Which of 8 point defects in crystals that contain arsenic has a change in volume per atom of -0.6 %, within 0.1 %? To answer this, I calculated the change in volume per atom of one candidate after another with CHGNet 0.3.0+D3(BJ) in the chgnet package.

Earlier calculations provide the distance to the site's neighbours for each candidate, as listed in the following table.

| candidate | crystal structure | defect | mean distance to neighbours (Å) |
|---|---|---|---|
| AlInAsP | P3m1 | Mg-doped, cell of 36 atoms | 2.5329 |
| Al2Ga4As3P3 | Cm | C-doped, cell of 36 atoms | 2.0054 |
| Ga8As7P | Pm | 12.5% Ge | 2.4710 |
| Hg3AsSe4I | P6_3mc | S-doped, cell of 36 atoms | 2.4943 |
| GaIn3As4 | P-43m | Si-doped, cell of 32 atoms | 2.3641 |
| Al2GaInSb2As2 | Pm | Cd-doped, +1.2% biaxial strain in the (001) plane, cell of 32 atoms | 2.7410 |
| Ga5InAs6 | Cm | 10% Fe | 2.2367 |
| Ga2SbAs | P-4m2 | Te-doped, cell of 32 atoms | 2.7338 |

To choose among the candidates, I relied on earlier results for point defects in crystals that contain arsenic: in these, the change in volume per atom is mostly larger where the distance to the site's neighbours is larger.

The first candidate is Cd-doped Al2GaInSb2As2, whose change in volume per atom comes out as 0.3 %. To bring the result down, I turned to Mg-doped AlInAsP, which has a smaller distance to the site's neighbours of 2.5329 Å. Its result is 0.9 %. Contrary to expectation, Mg-doped AlInAsP ends up further from the target, a reminder that the distance to the site's neighbours is not all that counts. I continued from this point. Since the result exceeds the target, the next candidate has a smaller distance to the site's neighbours. I took Ga5InAs6 with 10% Fe (2.2367 Å) and obtained -0.9 %. Linearly, the last two results suggest a distance to the site's neighbours of roughly 2.2861 Å. The nearest remaining candidate, Si-doped GaIn3As4 (2.3641 Å), gives -0.6 %. The search therefore ends here, with this crystal as the one sought.